### Searching over thickness of a film with (100) faces for a target mean nearest-neighbour distance in CaLi2 (I4/mmm)

For CaLi2 (I4/mmm) I wanted the thickness of a film with (100) faces at which the mean nearest-neighbour distance reaches 3.1639 Å, within 0.0030 Å. I searched for it with PBEsol calculations in Quantum ESPRESSO. Runs can be done at 5.7, 9.5, 13.3 and 17.1 Å and at no other setting.

The first run, at 9.5 Å, gave 3.1745 Å.

The value is too high, and one run alone does not show the direction. A second run at 13.3 Å gave 3.1654 Å. Since this lies within the tolerance, no further runs were needed. The search took two runs in total.